The task: find the pressure that gives NbB2 (P6/mmm) a lattice parameter a of 3.084 Å, within 0.001 Å. We use PBEsol in the unnamed code. The available runs use 0, 2, 4 and 6 GPa, and nothing lies in between.

A first run at 0 GPa returns 3.096 Å. At this point the value is too high. The next run uses 4 GPa, because pressure usually shortens the lattice parameters, and it gives 3.084 Å. The result falls within the tolerance, which completes the search.